We search 12 lead-doped crystals for a substitution energy of 1.80 eV, within 0.30 eV, calculating one candidate at a time with HSE06 in the unnamed plane-wave code.

The table below collects the distance to the site's neighbours of each candidate, as earlier calculations give it.

\begin{tabular}{lrrr}
\hline
candidate & crystal structure & defect & mean distance to neighbours (Å) \\
\hline
InNi3Sn2 & P6/mmm & Pb-doped, cell of 36 atoms & 2.66 \\
InTe & rock salt & Pb-doped, cell of 32 atoms & 3.17 \\
TiAl & P4/mmm & Pb-doped, cell of 32 atoms & 2.93 \\
HfTi4N4 & I4/m & Pb-doped, cell of 36 atoms & 2.39 \\
InRh & CsCl type & Pb-doped, cell of 32 atoms & 2.77 \\
BaCuSi2P3 & P2\_1/m & Pb-doped, cell of 28 atoms & 2.61 \\
TaNO & C2/m & Pb-doped, cell of 48 atoms & 2.26 \\
Pd9Sn2Bi & P4/mmm & Pb-doped, cell of 24 atoms & 2.86 \\
SrTiO3 & I4/mcm & Pb-doped, cell of 40 atoms & 2.09 \\
Ga2Te5 & I4/m & Pb-doped, cell of 56 atoms & 2.99 \\
Y2O3 & Ia-3 & Pb-doped, cell of 40 atoms & 2.36 \\
Ag2SiTe3 & Cmc2\_1 & Pb-doped, cell of 36 atoms & 3.16 \\
\hline
\end{tabular}

Earlier results for lead-doped crystals show that those with a larger distance to the site's neighbours mostly have a lower substitution energy. We use that to pick which candidate to try. The first candidate is Pb-doped Y2O3, which gives 7.99 eV. Too high. We move to a larger distance to the site's neighbours and take Pb-doped TiAl, whose distance to the site's neighbours is 2.93 Å. It gives 0.92 eV. Fitting a straight line to the last two results, we land at a distance to the site's neighbours of roughly 2.86 Å. Among those left, Pb-doped Pd9Sn2Bi is closest with 2.86 Å, and it gives 0.79 eV. That goes against the rule of thumb: Pb-doped Pd9Sn2Bi takes us away from the target. Clearly distance to the site's neighbours isn't the whole story, so we continue. Since we're below the target, we try Pb-doped InRh, with its smaller distance to the site's neighbours of 2.77 Å. It gives 1.58 eV. That matches what we want, so this crystal is our answer.